Calculations with PBEsol in VASP 6.6.1 are run on 15 crystals with the half-Heusler structure, one after the other, until one has a linear thermal expansion coefficient at 300 K of 7.4 ×10⁻⁶/K within 0.4 ×10⁻⁶/K. For each candidate, the bulk modulus from earlier calculations is shown in the table.

```
candidate  bulk modulus (GPa)
KNaSe                      21
AlCuRu                    160
MgAuSb                     80
ScAgSn                     87
MgNiP                     117
LiHgP                      61
TiNiSb                    140
MgPtSb                    103
MgNiAs                    103
MgNiSb                     93
LiCdP                      60
HfNiGe                    159
CoPtSi                    222
CaAuSb                     66
PdPtSi                    208
```

Among crystals with the half-Heusler structure, earlier results link a higher bulk modulus to a smaller linear thermal expansion coefficient at 300 K in most cases. We use this to choose.

We start with CaAuSb, which gives 15.8 ×10⁻⁶/K.

The result exceeds the target. We move to TiNiSb, with a higher bulk modulus of 140 GPa, and get 9.7 ×10⁻⁶/K.

Linear estimate: a bulk modulus of about 168 GPa. Nearest candidate left: AlCuRu, with 160 GPa. Result: 9.6 ×10⁻⁶/K.

Too high. Next is PdPtSi, whose bulk modulus is higher at 208 GPa. The result is 8.4 ×10⁻⁶/K.

To bring the value down, a crystal with a higher bulk modulus is chosen. This is CoPtSi (222 GPa), which gives 7.2 ×10⁻⁶/K.

This crystal matches the target. No further candidates are needed.